Among 8 crystals that contain platinum, I looked for one with a maximum zone-centre phonon frequency without LO shift of 365.27 cm⁻¹ to within 10.00 cm⁻¹. The calculations were done with PET-OMAD-S in UPET, one candidate at a time.

We already have the mean nearest-neighbour distance of each candidate from earlier calculations. I have listed them here:

```
candidate	structure	mean nearest-neighbour distance (Å)
ZrPtGe	half-Heusler	2.6556
YPtSb	half-Heusler	2.8288
Cs2PtC2	P-3m1	2.2076
Tl2Pt10AsP	Pmmm	2.5513
Pt2SiGe	P2_1/m	2.4428
Pt3WSi4	Pm	2.4547
Pt6Si2Sn	P-62m	2.4754
Be2PtRu	P4/mmm	2.4009
```

In earlier results for crystals that contain platinum, the ones with a larger mean nearest-neighbour distance were mostly the ones whose maximum zone-centre phonon frequency without LO shift was lower, and that guided the order of the search.

I started with Cs2PtC2, which gave 1787.98 cm⁻¹. Since the result is above the target, I moved to a larger mean nearest-neighbour distance and took ZrPtGe (2.6556 Å), which gave 210.71 cm⁻¹. Drawing a straight line through the last two results, the target should lie near a mean nearest-neighbour distance of 2.6117 Å. The closest remaining candidate is Tl2Pt10AsP (2.5513 Å), which gave 319.02 cm⁻¹. The linear estimate from the last two results is a mean nearest-neighbour distance of about 2.5068 Å. The remaining candidate nearest to that is Pt6Si2Sn, at 2.4754 Å, and it gave 372.02 cm⁻¹. Since that is close enough to 365.27 cm⁻¹, this crystal is the one the search was meant to find, and the search ends after four runs.